# Locating a crystal with a specified Young's modulus among crystals that contain aluminium

This search aimed to find, among 11 crystals that contain aluminium, one whose Young's modulus came within 10 GPa of 102 GPa. Each candidate was calculated in turn with optB88-vdW using SIESTA. The formation energy of each candidate was already known from earlier calculations and is listed below.

```
candidate,formation energy (eV/atom)
Al2SeS (R3m),-1.0368
Al3Co (Cu3Au type),-0.2030
Al3Rh (Cu3Au type),-0.4839
YAlN2 (P3m1),-1.6931
Al4PN3 (Cm),-1.2544
NbAlPb2O6 (Fm-3m),-2.5735
Al3Sb2As (I-4m2),-0.3568
Sc2AlInN4 (Cmmm),-1.5419
AlCo3 (Cu3Au type),-0.1882
Al3BiSb2 (I-4m2),-0.1825
YAlO3 (cubic perovskite),-3.6025
```

In selecting candidates, I relied on the trend found earlier for crystals that contain aluminium: those with a higher formation energy mostly showed a lower Young's modulus.

1. The search began with Al3BiSb2, which gave 67 GPa.
2. As the result lay below the target, Al3Rh was taken next for its lower formation energy of −0.4839 eV/atom, and it gave 105 GPa.

This crystal therefore matched the target of 102 GPa, and the search was complete after two runs.